Finding the strain along [100] under uniaxial stress that gives Zr2VN3 (Immm) a chosen mean nearest-neighbour distance

The question here is at which strain along [100] under uniaxial stress the mean nearest-neighbour distance of Zr2VN3 (Immm) reaches 2.191 Å, to within 0.001 Å. We answer it with SevenNet-0 calculations in SevenNet. We can run calculations at -0.5, 0, +0.5 and +1 % and at no other settings.

The search begins with a run at +1 %, giving 2.194 Å.

The current value is too high. It is known that stretching a crystal usually moves its atoms apart, so 0 % is the sensible next step. The run at 0 % gives 2.188 Å.

The linear estimate based on the last two results is about +0.50 %, so the next run is at +0.5 %, the nearest available setting. It gives 2.191 Å.

The result lies within the tolerance, which ends the search after three runs.

For reference, all runs are set out here in chronological order.

| strain (%) | mean nearest-neighbour distance (Å) |
|---|---|
| 1 | 2.194 |
| 0 | 2.188 |
| 0.5 | 2.191 |